### Identifying, among crystals that contain molybdenum, a crystal with a specified formation energy

The aim here is to identify, among 10 crystals that contain molybdenum, a crystal whose formation energy equals −0.317 eV/atom within 0.020 eV/atom. Candidates are calculated one after another with r2SCAN in VASP 6.6.1.

The table below lists the mean nearest-neighbour distance of each candidate, taken from earlier calculations.

```
candidate  structure  mean nearest-neighbour distance (Å)
TaMoN2      P6_3/mmc                                2.183
TaW4Mo3         Cmmm                                2.734
NbMoCN           R3m                                2.141
NbIr6Mo        P-6m2                                2.722
Ni5IrWMo        Amm2                                2.518
TiMoSi2        P-6m2                                2.572
WMoS6         P4/mmm                                2.327
AlPtMo6        P-4m2                                2.540
TiMoC          I-4m2                                2.040
TiTaW5Mo         R3m                                2.724
```

For crystals that contain molybdenum, earlier results suggest that a larger mean nearest-neighbour distance usually accompanies a higher formation energy, and the candidates are chosen with this in mind.

For TiMoC, the first candidate, the calculation yields −0.469 eV/atom.

To raise the result, the search moves to a larger mean nearest-neighbour distance, selecting TaMoN2 (2.183 Å). The value obtained is −0.790 eV/atom.

The outcome for TaMoN2 runs against the guiding tendency and takes the value further from the target. The mean nearest-neighbour distance is therefore an imperfect guide, and the search goes on. Being too low, this value points to a crystal with a larger mean nearest-neighbour distance. TiMoSi2, with 2.572 Å, is calculated next and gives −0.328 eV/atom.

This crystal thus satisfies the criterion, and the search ends here.